Dependence of the density of NbAs (I4_1md) on biaxial strain in the (001) plane

At which biaxial strain in the (001) plane does the density of NbAs (I4_1md) equal 8.310 g/cm³, within 0.020 g/cm³? PBEsol calculations in GPAW are used to answer this. Runs are available at -2.4, -1.2, 0, +1.2 and +2.4 % and at no intermediate or further settings.

The run at 0 % is the first and gives 8.135 g/cm³.

Because stretching a crystal usually lowers its density, a value that is too low indicates which side to search. The next setting was −1.2 %, and the result was 8.214 g/cm³.

A linear estimate from the last two results gives about −2.7 %. The closest setting that can be used is −2.4 %, and it gives 8.296 g/cm³.

The result is within the tolerance, which ends the search. In total, three runs were needed.

The table below records each of the runs described above in the sequence in which they were carried out.

\begin{tabular}{lr}
\hline
strain (\%) & density (g/cm³) \\
\hline
0 & 8.135 \\
-1.2 & 8.214 \\
-2.4 & 8.296 \\
\hline
\end{tabular}